At which strain along [001] under uniaxial stress does the transverse strain of GeSnSb4Te8 (Cm) come to −0.139 %, within 0.030 %? We answer this with PBE calculations in VASP 6.6.1. Calculations are available only at -2, -1, +1 and +2 %.

A first run at +2 % returns −0.271 %. The value so far is too low. Since a crystal that is stretched in one direction usually shrinks across it, the next run used −1 %, which gave 0.123 %. Drawing a straight line through the last two results gives about +1.0 % for the target. At +1 %, the nearest setting available, the result is −0.133 %. This result lies within the tolerance, which ends the search after three runs.